The aim is to find the biaxial strain in the (010) plane that brings the density of TaNbP2 (Imm2) to 8.99 g/cm³, to within 0.02 g/cm³. Each run is a calculation with PBEsol in VASP. Calculations are available only at -3, -2, -1 and 0 %.

Starting at -1 %, the result is 9.10 g/cm³.
The value found up to this point is too high. Stretching a crystal usually lowers its density, so the search moves to 0 %, where the result is 8.99 g/cm³.
That is close enough to the target of 8.99 g/cm³, and the search stops here.